Selecting among point defects in crystals that contain zirconium by substitution energy

Using HSE06 in the unnamed plane-wave code, we calculate the substitution energy of 9 point defects in crystals that contain zirconium one by one until we find a value within 0.10 eV of 0.57 eV. The table below lists the distance to the site's neighbours of each candidate, taken from earlier calculations.

```
candidate  crystal structure                      defect  mean distance to neighbours (Å)
ZrCo2Si2              I4/mmm   W-doped, cell of 25 atoms                            2.916
ZrZnN2                  P3m1   P-doped, cell of 36 atoms                            2.471
ScZr3Co8                 R3m  Ti-doped, cell of 48 atoms                            2.801
Zr5Ge3              P6_3/mcm  Si-doped, cell of 32 atoms                            2.934
Zr2S               CdI2 type  Se-doped, cell of 27 atoms                            2.644
Zr5Si3              P6_3/mcm  Sn-doped, cell of 32 atoms                            2.994
Zr6In2Co               P-62m  Sc-doped, cell of 27 atoms                            3.236
BaZrO3                I4/mcm   V-doped, cell of 40 atoms                            1.984
Zr2InN              P6_3/mmc   P-doped, cell of 32 atoms                            2.432
```

We rely on a trend seen earlier for point defects in crystals that contain zirconium: where the distance to the site's neighbours is larger, the substitution energy is mostly lower. This helps decide which candidate comes next.

1. Run 1: V-doped BaZrO3, giving 3.13 eV.
2. Too high. We move to a crystal with a larger distance to the site's neighbours, namely Se-doped Zr2S (2.644 Å), which gives 0.96 eV.
3. A straight line through the last two results suggests a distance to the site's neighbours near 2.763 Å. Ti-doped ScZr3Co8, at 2.801 Å, is the nearest remaining candidate and yields 0.15 eV.

Where this leaves us: the wanted crystal should have a distance to the site's neighbours no lower than 2.644 Å and no higher than 2.801 Å. No candidate left untried meets that condition, so the search is closed after three runs. The best result was 0.96 eV, obtained for Se-doped Zr2S.